The aim here is to find, among 12 crystals that contain germanium, one with a band gap of 1.16 eV to within 0.10 eV. Each candidate is calculated in turn using WC in FLEUR MaX-R8.1. We used crystal structures relaxed earlier with PBEsol.

Each candidate's mean atomic mass is known in advance, as the following table shows.

| candidate | mean atomic mass (u) |
|---|---|
| HfGeO4 (P-4m2) | 52.5 |
| Ca4GeBr4 (P-43m) | 61.4 |
| Ge2SiN4 (Imma) | 32.8 |
| PdGe (P2_13) | 89.5 |
| CaRh2Ge2 (I4/mmm) | 78.2 |
| ZrTiGe2O6 (R3m) | 38.0 |
| PdMoGe (P4/nmm) | 91.7 |
| Si3GeO8 (C2/m) | 23.7 |
| TaSiGe2 (R3m) | 88.6 |
| GeC (P-6m2) | 42.3 |
| MoSiGe (P4/nmm) | 65.6 |
| Hf3GeO8 (P-4m2) | 61.3 |

Looking at earlier results for crystals that contain germanium, a higher mean atomic mass usually comes with a smaller band gap. The search makes use of this. Our first calculation, for Si3GeO8, yields 3.70 eV. Since the result is above the target, the next candidate should have a higher mean atomic mass. We pick CaRh2Ge2 (78.2 u), which gives 0.00 eV. A linear estimate through the two most recent results gives a mean atomic mass of about 61.1 u. Of the candidates still available, Hf3GeO8 lies nearest at 61.3 u, and its result is 1.18 eV. This crystal fits the target of 1.16 eV, which ends the search.